Among 13 crystals that contain zinc, the task is to find one with a minimum direct gap of 1.6 eV, within 0.1 eV. Candidates were run with SCAN in GPAW 26.7.0, one by one. The geometries used here come from an earlier relaxation with PBE, not with the method that produced the tabulated values. For each candidate the mean atomic mass is already known. It is listed here.

```
candidate          mean atomic mass (u)
Ba2ZnTeO6 (Fm-3m)                  56.4
Mg3ZnO4 (P2_1/m)                   25.3
Zn3CdSe2S2 (P3m1)                  66.3
MgZn2HgS4 (P3m1)                   60.5
MgZnO2 (R3m)                       30.4
Zn2BeHgS4 (P3m1)                   58.6
Zn2CdHgS4 (P3m1)                   71.5
MgZnO2 (Pmn2_1)                    30.4
MgZnO2 (R-3m)                      30.4
ZnCd3Se2S2 (P3m1)                  78.1
MgZn3O4 (Pm)                       35.6
Zn3HgSeS3 (P3m1)                   71.5
ZnS (wurtzite)                     48.7
```

Earlier data on crystals that contain zinc point the way here. Those with a higher mean atomic mass mostly show a smaller minimum direct gap.

Starting with MgZnO2 (Pmn2_1), the calculated minimum direct gap is 2.1 eV.

Too high, so we looked for a higher mean atomic mass. The choice is ZnS, whose mean atomic mass is 48.7 u, and the result is 2.6 eV.

Contrary to the rule of thumb, ZnS took the value further from the target. The mean atomic mass is evidently not the only factor, so the search carries on. Since the value is too high, the next candidate should have a higher mean atomic mass. That is Zn3CdSe2S2, at 66.3 u, and it yields 1.6 eV.

So this is the crystal we were after, and no further candidates need checking.